Objective: one of 14 crystals that contain molybdenum with a density of 9.701 g/cm³, to within 0.300 g/cm³. Method: PET-OMat-S in UPET 0.3.1, one candidate per run. For guidance, the already known mean atomic mass of the candidates is tabulated below.

| candidate | mean atomic mass (u) |
|---|---|
| Ta4NbMo (C2/m) | 152.11 |
| W3Mo2N5 (P-6m2) | 81.35 |
| Ti2GaMo (P4/mmm) | 65.35 |
| ZrFe3Mo3Ge6 (Cmm2) | 75.57 |
| RuMoN2 (R-3m) | 56.26 |
| RuMoP (P-62m) | 76.00 |
| Ta2WMo2 (I4mm) | 147.53 |
| WMo3N4 (P3m1) | 65.96 |
| Hf2VMoN4 (P4mm) | 69.99 |
| WMoGe (R3m) | 117.47 |
| Zr2MoN3 (P-3m1) | 53.40 |
| Hf2Ti3MoN6 (Cm) | 56.71 |
| ZrHfMo2N4 (P-6m2) | 64.71 |
| Ta3MoC4 (Pm-3m) | 85.86 |

Candidates are ordered using a trend found earlier for crystals that contain molybdenum, in which a higher mean atomic mass mostly goes with a higher density.

1. The search starts with W3Mo2N5: 13.117 g/cm³.
2. This is above the target, so the next candidate has a lower mean atomic mass: Zr2MoN3, with a mean atomic mass of 53.40 u. It gives 7.762 g/cm³.
3. A linear estimate in mean atomic mass gives about 63.52 u. The best match left is ZrHfMo2N4 (64.71 u), with 9.744 g/cm³.

This crystal is therefore identified as the one sought, and no further candidates are examined.